At which strain along [100] under uniaxial stress does ScTaO4 (I-4m2) reach a volume per atom of 13.014 Å³, within 0.010 Å³? I worked this out with PBEsol calculations in VASP 6.6.1. The setup allows runs at -3, -1.5, 0, +1.5 and +3 %, but not at any other setting.

The first run, at 0 %, gave 13.116 Å³.

With the current value too high, and given that stretching a crystal usually gives it more volume, the sensible next step was -3 %. It produced 13.012 Å³.

That was close enough, so the search ended after two runs.